## Tuning the mean nearest-neighbour distance of NbP (I4_1md) by strain along [001] under uniaxial stress

The task is to locate the strain along [001] under uniaxial stress at which NbP (I4_1md) reaches a mean nearest-neighbour distance of 2.516 Å, with a tolerance of 0.001 Å. Calculations were done with PBEsol in VASP. Only the following settings can be checked: -1.5, 0, +1.5 and +3 %.

Starting at +3 % yields 2.533 Å. The value so far is too high. Since stretching a crystal usually moves its atoms apart, the next run moves to +1.5 %, which gives 2.532 Å. Since the last step moved toward the target without reaching it, the next run is at -1.5 %. Result: 2.516 Å. The result meets the target (2.516 Å) within tolerance. Search complete.